Selection of crystals that contain manganese by effective electron mass

This entry searches 12 crystals that contain manganese for an effective electron mass of 0.366 mₑ, within 0.060 mₑ. Each candidate is calculated in turn with PBEsol in CP2K. Earlier calculations give the band gap of each candidate. They are listed below.

| candidate | band gap (eV) |
|---|---|
| MnCdAu2Cl6 (R3) | 1.194 |
| MgMnSeS (R3m) | 0.329 |
| MnCdAg2Cl6 (R3) | 1.399 |
| MnGa2O4 (spinel) | 0.856 |
| K2MnF6 (Fm-3m) | 2.706 |
| MnIn2CdCl6 (R3) | 1.878 |
| Mg3MnO4 (C2/m) | 1.456 |
| CaMnC2O6 (R-3) | 2.318 |
| MnCdCu2Cl6 (R3) | 1.546 |
| SrMnSeO6 (P312) | 0.664 |
| Rb2MnF4 (I4/mmm) | 2.276 |
| Na2MnF6 (Fm-3m) | 2.593 |

Earlier data on crystals that contain manganese link the band gap to the effective electron mass. A larger band gap there mostly means a larger effective electron mass. This directs the search.

1. The first run is for MnCdAg2Cl6. Its effective electron mass is 0.286 mₑ.
2. Below the target. The search turns to Mg3MnO4, whose band gap is 1.456 eV, a larger value. Its result is 0.325 mₑ.

That is close enough to 0.366 mₑ. This crystal is the one looked for.